## MgI2 (CdI2 type): maximum zone-centre phonon frequency without LO shift against biaxial strain in the (0001) plane

MgI2 (CdI2 type): which biaxial strain in the (0001) plane gives a maximum zone-centre phonon frequency without LO shift of 258.05 cm⁻¹, to within 1.00 cm⁻¹? Calculations with rVV10 in the unnamed plane-wave code should answer this. Possible settings for the runs: -1.6, -0.8, 0, +0.8 and +1.6 % only.

Run 1, at 0 %, gives 248.16 cm⁻¹.

Since the value is too low and one run cannot show the trend, a run at +0.8 % follows. It gives 243.20 cm⁻¹.

A straight line through the last two runs reaches the target at about -1.60 %. Nearest available setting is -1.6 %, which gives 258.20 cm⁻¹.

That meets the target of 258.05 cm⁻¹ within tolerance. No further runs needed.